### Looking through tin-doped crystals for a wanted maximum gap near the Fermi level

Aim: among 13 tin-doped crystals, find one with a maximum gap near the Fermi level of 0.427 eV (tolerance 0.100 eV). Each candidate is calculated in turn with PBEsol, using VASP. The candidates and their distances to the site's neighbours, known from earlier runs:

```json
[
  {"candidate": "NbVO5", "crystal structure": "Pnma", "defect": "Sn-doped, cell of 28 atoms", "mean distance to neighbours (Å)": 1.9132},
  {"candidate": "CaCd2P2", "crystal structure": "P-3m1", "defect": "Sn-doped, cell of 30 atoms", "mean distance to neighbours (Å)": 2.9038},
  {"candidate": "YSc3O6", "crystal structure": "R3", "defect": "Sn-doped, cell of 40 atoms", "mean distance to neighbours (Å)": 2.2083},
  {"candidate": "BPO4", "crystal structure": "I-4", "defect": "Sn-doped, cell of 30 atoms", "mean distance to neighbours (Å)": 1.9422},
  {"candidate": "YScInN3", "crystal structure": "P3m1", "defect": "Sn-doped, cell of 24 atoms", "mean distance to neighbours (Å)": 2.3015},
  {"candidate": "Ga2InP3", "crystal structure": "P3m1", "defect": "Sn-doped, cell of 24 atoms", "mean distance to neighbours (Å)": 2.5481},
  {"candidate": "KBiF6", "crystal structure": "P4_2/mcm", "defect": "Sn-doped, cell of 32 atoms", "mean distance to neighbours (Å)": 1.9868},
  {"candidate": "Al2Ga2AsP3", "crystal structure": "Fmm2", "defect": "Sn-doped, cell of 32 atoms", "mean distance to neighbours (Å)": 2.5602},
  {"candidate": "BAs", "crystal structure": "zinc blende", "defect": "Sn-doped, cell of 54 atoms", "mean distance to neighbours (Å)": 2.4307},
  {"candidate": "AlGaAsP", "crystal structure": "R3m", "defect": "Sn-doped, cell of 28 atoms", "mean distance to neighbours (Å)": 2.5676},
  {"candidate": "GaP", "crystal structure": "I-4m2", "defect": "Sn-doped, +2.4% biaxial strain in the (001) plane, cell of 32 atoms", "mean distance to neighbours (Å)": 2.5277},
  {"candidate": "SiC", "crystal structure": "wurtzite", "defect": "Sn-doped, cell of 48 atoms", "mean distance to neighbours (Å)": 2.0965},
  {"candidate": "BP", "crystal structure": "Imm2", "defect": "Sn-doped, −1.2% biaxial strain in the (110) plane, cell of 32 atoms", "mean distance to neighbours (Å)": 2.1661}
]
```

Guide for the search: among tin-doped crystals, the distance to the site's neighbours and the maximum gap near the Fermi level have mostly moved in opposite directions in earlier results, a larger distance to the site's neighbours going with a smaller maximum gap near the Fermi level.

1. Started with Sn-doped BAs. Its maximum gap near the Fermi level comes out at 0.945 eV.
2. Since the last result is too high, tried Sn-doped Al2Ga2AsP3 (a larger distance to the site's neighbours, 2.5602 Å) and got 1.207 eV.
3. Against the rule of thumb, Sn-doped Al2Ga2AsP3 ends up further from the target. Evidently the distance to the site's neighbours alone does not decide it. Continuing the search. Going to a larger distance to the site's neighbours because the value is too high: Sn-doped CaCd2P2, distance to the site's neighbours 2.9038 Å, result 0.466 eV.

Match found: this is the crystal that was looked for. Search closed.